Using r2SCAN in the unnamed code, we look for the isotropic strain at which the shortest interatomic distance of BeTe (zinc blende) equals 2.388 Å to within 0.004 Å. Keep in mind that calculations are available only at -3, -2.5, -2, -1.5, -1, -0.5 and 0 %, so the answer has to be one of these settings.

The calculation at -1.5 % comes out at 2.413 Å. So far the result is too high. Recall that stretching the lattice lengthens the bonds. Following that, we try -2 % next and obtain 2.400 Å.

The linear estimate through the last two runs is about -2.46 %. At -2.5 %, the nearest setting available, the result is 2.388 Å. This meets the target of 2.388 Å within the tolerance, so no further runs are needed.